Crystals that contain arsenic with a prescribed minimum direct gap

Among 10 crystals that contain arsenic, the one sought has a minimum direct gap of 2.58 eV, allowing 0.10 eV. Its minimum direct gap is obtained candidate by candidate with PBEsol in GPAW with local orbitals. All structures were first relaxed with PBE.

Below, the candidates appear with their mean atomic mass, which is known in advance.

<table>
<tr><th>candidate</th><th>structure</th><th>mean atomic mass (u)</th></tr>
<tr><td>AlGa2As2P</td><td>P3m1</td><td>58</td></tr>
<tr><td>AlGa2As3</td><td>I-4m2</td><td>65</td></tr>
<tr><td>KAs4IO6</td><td>P6/mmm</td><td>47</td></tr>
<tr><td>AlGa6As5P2</td><td>Cm</td><td>63</td></tr>
<tr><td>AlGaInAs3</td><td>Imm2</td><td>73</td></tr>
<tr><td>LiGaAs2O7</td><td>C2</td><td>31</td></tr>
<tr><td>Al2SbAs</td><td>P3m1</td><td>63</td></tr>
<tr><td>Al2AsP</td><td>Cm</td><td>40</td></tr>
<tr><td>LiScAs2O7</td><td>C2</td><td>29</td></tr>
<tr><td>LiAlAs2O7</td><td>C2</td><td>27</td></tr>
</table>

Within crystals that contain arsenic, earlier results link a higher mean atomic mass to a smaller minimum direct gap in most cases, which guides the choice of candidates.

A first calculation, for AlGa2As2P, yields 0.76 eV. Since the result falls short of the target, LiGaAs2O7 follows, its mean atomic mass being lower at 31 u. The result is 2.52 eV. The search ends here, since this crystal meets the target of 2.58 eV.